This section searches for the biaxial strain in the (100) plane that gives ScAlN2 (P-4m2) a lattice thermal conductivity at 300 K of 90.17 W/(m K), within 0.50 W/(m K), using PET-OMat-S in UPET. Runs are limited to -0.75, 0, +0.75 and +1.5 %, and no other setting can be chosen.

We start at 0 % and obtain 88.50 W/(m K). That falls short of the target. To learn which way to move, we run a second calculation at -0.75 % and obtain 90.45 W/(m K). The result is within the tolerance, which ends the search. From interpolation between the runs, the setting for exactly 90.17 W/(m K) is about -0.642 %.